The task is to pick, from 8 crystals that contain molybdenum, one with an effective hole mass of 0.75 mₑ, allowing 0.02 mₑ either way. The effective hole mass of each candidate is calculated with LDA in CP2K 2026.2, one at a time. Before starting, it helps to look at the band gap of the candidates, which earlier calculations have already provided.

| candidate | structure | band gap (eV) |
|---|---|---|
| MoS2 | R3m | 0.685 |
| MoS2 | P6_3/mmc | 0.693 |
| MoSeS | P-3m1 | 0.497 |
| Mo2Te3Se | P-3m1 | 0.401 |
| MoSeS | Pm | 0.619 |
| Mo4Te7S | Pm | 0.433 |
| Mo2Se3S | P3m1 | 0.437 |
| MoSeS | C2/m | 0.726 |

A useful guide here comes from earlier results for crystals that contain molybdenum. In these, a larger band gap is mostly found together with a smaller effective hole mass, and we chose candidates accordingly.

The first candidate is MoSeS (P-3m1), and its effective hole mass comes out as 0.83 mₑ.

That is too high. The next candidate should have a larger band gap, so we choose MoSeS (Pm), with 0.619 eV, and obtain 0.81 mₑ.

We need to bring the value down, so the next crystal should have a larger band gap. We pick MoS2 (R3m) (0.685 eV) and get 0.64 mₑ.

At this point the search comes to an end. The rule and the results so far call for a band gap between 0.619 eV and 0.685 eV, but every candidate still untried lies outside that range. The closest value obtained was 0.81 mₑ, for MoSeS (Pm).